## Finding the strain along [110] under uniaxial stress that gives MgO (rock salt) a chosen density

In this search, the setting that changes is the strain along [110] under uniaxial stress, and the goal is a density of 3.503 g/cm³ for MgO (rock salt), within 0.004 g/cm³. All runs use PBEsol in VASP. The calculations can only be carried out at a fixed set of settings, namely 0, +1.2, +2.4 and +3.6 %.

At 0 %, the starting point, the result is 3.588 g/cm³. It is known that stretching a crystal usually lowers its density. Because the result obtained so far is too high, the next run uses +1.2 %, and it yields 3.561 g/cm³. Drawing a straight line through the two most recent results points to about +3.8 %. We take the closest setting, +3.6 %, and get 3.505 g/cm³. The target of 3.503 g/cm³ has now been reached closely enough, and the search finishes after three runs.